Target: a density of 7.836 g/cm³ for CrMoCN (P3m1), within 0.020 g/cm³. Setting: biaxial strain in the (0001) plane. Method: r2SCAN+rVV10 in VASP. Calculations are available only at -2, -1, 0, +1 and +2 %.

Run one uses +2 % and gives 7.609 g/cm³. Because stretching a crystal usually lowers its density, a result that is too low points to 0 %. That setting gives 7.842 g/cm³. It matches the target of 7.836 g/cm³ within the tolerance. No further runs are needed.